Screening films with (110) faces that contain iodine for a target minimum direct gap

Which of these 11 films with (110) faces that contain iodine has a minimum direct gap of 2.8 eV, within 0.1 eV? I calculated the minimum direct gap one candidate at a time with PBE in VASP.

Earlier calculations give the mean nearest-neighbour distance of every candidate, listed below.

```
candidate        crystal structure                     film  mean nearest-neighbour distance (Å)
CsI(110)                 rock salt                   16.7 Å                               3.8440
LiI(110)                 rock salt                   17.0 Å                               2.8466
KTlI2(110)                  P4/mmm                   15.3 Å                               3.6223
TlI(110)                 rock salt                   12.6 Å                               3.4506
Cs2SnI4Br2(110)               Imm2                   13.7 Å                               3.0528
CsTl2I3(110)                     –  10 Å, Tl at the surface                               3.7620
CsK2I3(110)                      –   10 Å, K at the surface                               3.8278
CsRb2I3(110)                     –  10 Å, Rb at the surface                               3.9080
Cs2PtI2Br4(110)                  –    8 Å, I at the surface                               2.8242
KI(110)                  CsCl type                   15.4 Å                               3.7133
NaAlAsI(110)                  Fmmm                   14.7 Å                               2.6874
```

The choice leans on earlier results for films with (110) faces that contain iodine, where a larger mean nearest-neighbour distance has mostly meant a larger minimum direct gap.

1. CsRb2I3(110) goes first and comes out at 3.0 eV.
2. That's too high, so next is a crystal with a smaller mean nearest-neighbour distance: CsK2I3(110), at 3.8278 Å. It gives 2.9 eV.

So CsK2I3(110) it is, with 2.9 eV, close enough to 2.8 eV. That took two runs.